Finding the thickness of a film with (110) faces that gives SnSe (rock salt) a chosen surface energy

Our task is to find the thickness of a film with (110) faces that brings the surface energy of SnSe (rock salt) to 0.279 J/m², within 0.009 J/m². Each trial is a calculation with PET-OMat-S, run in UPET 0.3.1. The available settings are limited to 6.3, 10.5, 14.7 and 18.9 Å. Other settings cannot be computed.

A first calculation at 6.3 Å gives 0.458 J/m².
The first setting tried was the outermost one available. The value it produced was too high. Only one direction is left open. The next run uses 10.5 Å and returns 0.361 J/m².
The change helped, yet the target is still ahead. The next run, at 18.9 Å, yields 0.274 J/m².
We are now within the tolerance, and the search is complete.